For AlGa3In2As6 (Cm), we searched for the biaxial strain in the (001) plane yielding a band gap of 0.168 eV within 0.008 eV, with each run calculated at the PBE+D3(BJ) level in SIESTA 5.4.2. Structural relaxation preceded these calculations and was done with PBEsol. Runs can be carried out only at 0, +0.5, +1 and +1.5 %, with no intermediate settings.

The first run, at 0 %, gives 0.324 eV. With the first run placed at one end of the range of settings and its result too high, all remaining candidates lie on a single side. Among them, +0.5 % comes next, and it gives 0.304 eV. This moves toward the target without reaching it, and the next run, further on at +1 %, yields 0.243 eV. According to a linear estimate from the last two runs, the target is reached at about +1.61 %. At +1.5 %, the closest available setting, we find 0.171 eV. Since this is within the tolerance, the search is complete after four runs.